We search 9 crystals that contain silicon for one whose band gap equals 1.163 eV within 0.060 eV. Each candidate requires a calculation with rev-vdW-DF2, carried out in VASP. The calculations use structures that had previously been relaxed with HSE06.

The following table gives the known mean atomic mass of every candidate.

```
candidate	structure	mean atomic mass (u)
HfSiO4	I4_1/amd	45.10
Zn2SiSnO6	R3	37.35
MgSiAs2	I-42d	50.56
MgSiSbAs	P-4	62.27
SiGe2Sn3N8	Cm	45.82
MgSiSbAs	I2_12_12_1	62.27
Si3Sn3N8	Imm2	39.46
Si2GeSn3N8	Cm	42.64
MgSiSb2	I-42d	73.98
```

Among crystals that contain silicon, a higher mean atomic mass has mostly been found together with a smaller band gap in earlier results. The search makes use of this.

1. Starting with MgSiSbAs (I2_12_12_1), the band gap is found to be 0.649 eV.
2. The result falls short of the target. The next candidate therefore has a lower mean atomic mass: MgSiAs2 (50.56 u), which gives 1.189 eV.

Since this is within the tolerance, this crystal is the one that was looked for.